This section identifies which of 8 crystals that contain tungsten reaches a formation energy of -0.09 eV/atom to within 0.02 eV/atom. Each candidate is calculated in turn with PET-MAD-S 1.6 in UPET. Earlier calculations give the volume per atom for every candidate, as listed in the following table.

```
candidate         volume per atom (Å³)
NbW2Mo (Pm)                       16.4
AlWCN (P3m1)                      11.7
GaW4Te8 (F-43m)                   25.1
Al5CuW2 (P4/mmm)                  14.5
V3WP4 (P-3m1)                     13.5
TaAl4W (P4/mmm)                   15.5
V2W5N7 (Amm2)                      9.8
Ta2W2MoN5 (P3m1)                  10.4
```

Earlier results for crystals that contain tungsten link a larger volume per atom to a higher formation energy in most cases, and the candidates are chosen accordingly.

The first candidate is V3WP4, with a calculated formation energy of -0.77 eV/atom. Since the result falls short of the target, the next candidate has a larger volume per atom. This is GaW4Te8 (25.1 Å³), which gives -0.09 eV/atom. This matches the target of -0.09 eV/atom, so the search ends with this crystal.